## Determination of the biaxial strain in the (10-10) plane that gives Ca2TeSe (R-3m) a specified band gap

At which biaxial strain in the (10-10) plane does the band gap of Ca2TeSe (R-3m) come to 1.437 eV, within 0.010 eV? Calculations with PBE, performed in VASP, are used to answer this. Only the following settings can be evaluated: -3, -2, -1 and 0 %.

An initial run is made at 0 % and gives 1.565 eV. With the first run at the limit of the range giving too high a value, the remaining settings all lie on one side of it. Of these, -2 % is taken next. The result is 1.439 eV. The result agrees with the target of 1.437 eV within the tolerance, so no further runs are needed.